For Al3AsP2 (P3m1), the shear strain between [1-100] and [11-20] is varied until the minimum direct gap is within 0.02 eV of 2.65 eV. The runs use SCAN in GPAW. Before the present calculations, each structure was relaxed with LDA. The available settings are limited to 0, +2.25, +4.5 and +6.75 %.

Starting at 0 %, the result is 2.89 eV.

The first run used the setting at one end of the range. Its value was too high. Only settings on one side are left, so +4.5 % is next. It gives 2.65 eV. The result lies close enough to the target of 2.65 eV, so no further run is needed.